**A screen of crystals that contain tin by transverse speed of sound**

Which of 15 crystals that contain tin has a transverse speed of sound of 2.05 km/s, within 0.09 km/s? This is answered by calculating the transverse speed of sound of one candidate at a time, with MACE-MPA-0 in MACE.

Previous calculations provide the mean nearest-neighbour distance of each candidate. They are summarised in the table below.

| candidate | mean nearest-neighbour distance (Å) |
|---|---|
| Ge3Sn (P-4m2) | 2.54 |
| Sn4PbSe5 (I4/mmm) | 3.01 |
| Mg3ZnSn2O8 (R-3m) | 2.03 |
| SiGeSn2 (P2_1/m) | 2.50 |
| Al2SiSnO6 (R3) | 1.89 |
| Ge5Sn3 (P-43m) | 2.56 |
| AgAu2Sn3 (P-6m2) | 2.87 |
| Ti3Co3Si2Sn (P-62m) | 2.40 |
| Na2SnO3 (Cmcm) | 2.09 |
| SnPbBiSbCl2O4 (Cm) | 2.43 |
| La4Sn2Pb (I-42d) | 3.27 |
| Si3Sn3Pb4 (Cm) | 2.64 |
| Si3Sn9O16 (C222) | 1.93 |
| CuAu5Sn6 (C2/m) | 2.78 |
| EuSnSO2 (P4/mmm) | 2.33 |

Among crystals that contain tin, earlier results suggest that the transverse speed of sound mostly falls as the mean nearest-neighbour distance rises. The search uses this to choose the next candidate.

For the first candidate, Na2SnO3, the calculation gives 2.51 km/s.

The last result is too high, so a crystal with a larger mean nearest-neighbour distance is next: EuSnSO2, whose mean nearest-neighbour distance is 2.33 Å. It gives 2.84 km/s.

Contrary to the rule of thumb, EuSnSO2 moved the result away from the target. The mean nearest-neighbour distance alone does not decide the outcome, and the search goes on. To bring the result down, the search picks a crystal with a larger mean nearest-neighbour distance: CuAu5Sn6 (2.78 Å). It gives 1.26 km/s.

Drawing a straight line through the last two points gives a mean nearest-neighbour distance of roughly 2.56 Å for the target, and the nearest remaining candidate, Ge5Sn3 (2.56 Å), yields 1.99 km/s.

This crystal fits the search, and no further candidates are needed.